Adjusting the share of As replaced by P to obtain a chosen volume per atom for AlAs (wurtzite)

The aim is to find the share of As replaced by P at which the volume per atom of AlAs (wurtzite) reaches 21.88 Å³, within 0.10 Å³. Calculations with PBEsol in VASP 6.6.1 are used to answer this. Only the settings 0, 25, 50, 75 and 100 % were available for the runs.

At 50 %, the first calculation gives a value of 21.65 Å³. To learn which way the value moves, a second run is made at 100 %, since the result so far is too low. This run gives 20.47 Å³. Turning back past the earlier setting, the next run at 25 % yields 22.27 Å³, as the previous step moved away from the target. Both neighbouring settings, 25 % and 50 %, miss the tolerance, although the target of 21.88 Å³ lies between their results. The search therefore reports 50 % as the closest, with 21.65 Å³. Interpolating linearly between the two results gives an estimate of about 41 %.

Each run mentioned above appears in the table that follows, in the order in which it was performed.

```
share replaced (%)  volume per atom (Å³)
50                                 21.65
100                                20.47
25                                 22.27
```